## Tuning the minimum direct gap of SiO2 (P6_222) through the biaxial strain in the (10-10) plane

For SiO2 (P6_222), we look for the biaxial strain in the (10-10) plane that brings the minimum direct gap to 5.845 eV, allowing a tolerance of 0.010 eV. Each run is a PBE calculation in VASP. Only the following settings can be computed: -3, -1.5, 0, +1.5 and +3 %.

Our starting point is 0 %. There the result is 5.729 eV. Since the result is too low and one run does not show which way to move, a second run follows at +1.5 %. It yields 5.587 eV. A straight line through the last two runs reaches the target at about -1.2 %. The nearest setting available is -1.5 %, which gives 5.818 eV. Since the last step went the right way without going far enough, we take -3 %, further along. It yields 5.852 eV. Since this falls within the tolerance, the search ends after four runs. Between the runs, a value of exactly 5.845 eV would be expected at roughly -2.69 %.